The volume per atom of NbN (WC type) is to be brought to 11.21 Å³, within 0.01 Å³, by adjusting the strain along [1-100] under uniaxial stress. All runs use r2SCAN in VASP. Calculations are available only at the following settings: 0, +1, +2 and +3 %.

The first run, at +1 %, gives 11.15 Å³. At this stage the result is too low. It is known that stretching a crystal usually gives it more volume. The search therefore moves to +2 %, where the value is 11.21 Å³. The value is sufficiently close to the target of 11.21 Å³, and the search is complete after two runs.